In this example, runs with rev-vdW-DF2 in VASP are made at different settings of pressure until the density of InB7N8 (Cmm2) lies within 0.04 g/cm³ of 3.59 g/cm³. The admissible settings are 0, 2, 4 and 8 GPa, and no values between them are computed.

Starting at 0 GPa, the calculation gives 3.21 g/cm³. The value so far is too low. Since pressure raises the density, the next setting is 4 GPa, which gives 3.48 g/cm³. The last step went in the right direction but not far enough. The next run is at 8 GPa, further on, and gives 3.66 g/cm³. Neither 4 GPa nor 8 GPa gives a result within the tolerance, although these neighbouring settings bracket the target of 3.59 g/cm³. Of the two, 8 GPa is closer, with 3.66 g/cm³. Interpolating linearly between them gives about 6.4 GPa for the target.